**Finding a crystal with a wanted band gap among crystals that contain nitrogen**

The question here is which of 8 crystals that contain nitrogen has a band gap of 3.25 eV, within 0.10 eV. We calculate the band gap one candidate at a time, with PBE0 in the unnamed code. The structures used here were relaxed beforehand with PBEsol.

We already have the mean atomic mass of all candidates. Here it is:

| candidate | structure | mean atomic mass (u) |
|---|---|---|
| GaIn3N4 | R3m | 58.78 |
| Si3Ge3N8 | Pm | 29.59 |
| Sc3AlIn2N6 | P31m | 39.63 |
| Sc2Al3GaN6 | Cm | 27.05 |
| Li2Cu2NCl | Immm | 31.74 |
| Sc3GaN4 | R-3m | 32.58 |
| ScGaN2 | Imma | 35.67 |
| Sn3N4 | P31c | 58.88 |

Among crystals that contain nitrogen, a higher mean atomic mass has mostly gone with a smaller band gap in earlier results, and the search uses this to choose candidates. To begin, we calculate Sc2Al3GaN6 and obtain 4.97 eV. Above target. Going to a higher mean atomic mass, we calculate Sc3AlIn2N6 (39.63 u) and get 3.49 eV. The result is above the target. Next is GaIn3N4, whose mean atomic mass is higher at 58.78 u, and it comes out at 1.44 eV. The search ends here without a match. Based on the results so far and the rule that guided the search, the wanted crystal should have a mean atomic mass between 39.63 u and 58.78 u, but none of the untried candidates falls in that range. The closest result came from Sc3AlIn2N6, at 3.49 eV.